# Selecting among crystals that contain titanium a crystal with a prescribed static permittivity

Among 10 crystals that contain titanium, one is sought whose static permittivity equals 64.9 within 2.0. The candidates are calculated one after the other with PBEsol in VASP. The values of minimum direct gap from earlier calculations are collected in the following table.

| candidate | structure | minimum direct gap (eV) |
|---|---|---|
| Ca6TiO8 | Fm-3m | 3.5 |
| Hf2TiGeO8 | P2 | 3.1 |
| Mg2TiO4 | P-3m1 | 4.4 |
| Mg2TiSnO6 | R3 | 3.2 |
| SrMgTi2O6 | P4mm | 2.3 |
| ZrTiO4 | Pmc2_1 | 3.1 |
| TiSiPb2O6 | Fm-3m | 1.8 |
| Hf2TiSiO8 | Cmm2 | 2.1 |
| ZrHfTiSiO8 | I-4 | 3.4 |
| ZrHfTi2O8 | I-4 | 3.3 |

The choice is guided by earlier results for crystals that contain titanium: where the minimum direct gap is larger, the static permittivity mostly takes a smaller value.

The first crystal calculated is Mg2TiSnO6, with a result of 14.8. As the value falls short of the target, the next candidate should have a smaller minimum direct gap. This is Hf2TiSiO8, at 2.1 eV, which gives 63.7. The search is thus complete: this crystal meets the requirement within the tolerance.